**Finding the pressure at which CaCeFe2O6 (R32) reaches a target lattice parameter a**

At what pressure is the lattice parameter a of CaCeFe2O6 (R32) 5.3102 Å, to within 0.0030 Å? We find out with PBEsol calculations in GPAW. Runs are possible only at 0, 2, 4 and 8 GPa.

We start at 0 GPa and get 5.3767 Å. Because pressure usually shortens the lattice parameters, a value that is too high calls for a step toward 4 GPa. That run yields 5.3422 Å. The linear estimate from the last two runs is about 7.7 GPa. We run at 8 GPa, the closest available setting, and get 5.3087 Å. This lies within the tolerance, so the search ends after three runs.